The question addressed here was at which pressure the mean nearest-neighbour distance of Ta (bcc) would equal 2.853 Å to within 0.004 Å. It was answered with PBE calculations in GPAW 26.7.0. The grid of settings comprised 0, 5, 10 and 20 GPa only.

A first calculation was made at 0 GPa and gave 2.874 Å.
The run so far had given a value that was too high. The next setting, 10 GPa, was taken on the side indicated because pressure usually brings the atoms closer together. It yielded 2.829 Å.
The straight line through the previous two runs crossed the target at about 4.7 GPa. At 5 GPa, the setting nearest to this, the value was 2.851 Å.
The result met the target of 2.853 Å within the tolerance, so no further runs were made.